## W (bcc): finding the thickness of a film with (110) faces that gives the wanted density of states near the Fermi level

To find the thickness of a film with (110) faces at which the density of states near the Fermi level of W (bcc) comes to 0.74 states/eV per atom, give or take 0.01 states/eV per atom, I did a series of PW91 runs in PySCF. The crystal structures were relaxed with PBEsol before these calculations. Runs are possible at 4.5, 6.7, 8.9 and 11.2 Å and at no other settings.

I started at 6.7 Å, which gives 0.88 states/eV per atom. Since the result is too high and I could not yet tell which way to move, I tried 11.2 Å: 0.70 states/eV per atom. The target lies between the results at 6.7 Å and 11.2 Å, so I tried 8.9 Å, in between. It gives 0.74 states/eV per atom. That is within the tolerance, so the search ends here.